The search concerns which of 10 single layers that contain sulfur has a minimum direct gap of 2.057 eV to within 0.060 eV. Candidates are evaluated one by one using r2SCAN in GPAW. Below, the candidates are given with the mean nearest-neighbour distance known from earlier calculations.

```
candidate  mean nearest-neighbour distance (Å)
NbS2Br2                                   2.40
Sc2Sn2S5                                  2.69
Sc2Pb2S5                                  2.71
BeSiCS                                    1.89
Pt2SnS6                                   2.41
GeBi2S4                                   2.70
HgSnS2                                    2.56
HfS2                                      2.55
Sc2Ge2S5                                  2.59
W2SeS3                                    2.43
```

In previous results for single layers that contain sulfur, the mean nearest-neighbour distance and the minimum direct gap tend to move in opposite directions, so a larger mean nearest-neighbour distance is taken to indicate a smaller minimum direct gap when candidates are selected.

Calculation of the first candidate, Sc2Ge2S5, gives 1.169 eV.

The value falls short of the target, so a candidate with a smaller mean nearest-neighbour distance is chosen. For NbS2Br2 (2.40 Å), 1.889 eV is obtained.

As the result is too low, BeSiCS is calculated next, its mean nearest-neighbour distance of 1.89 Å being smaller. It yields 2.066 eV.

This crystal is therefore the one sought, and the search was ended after three runs.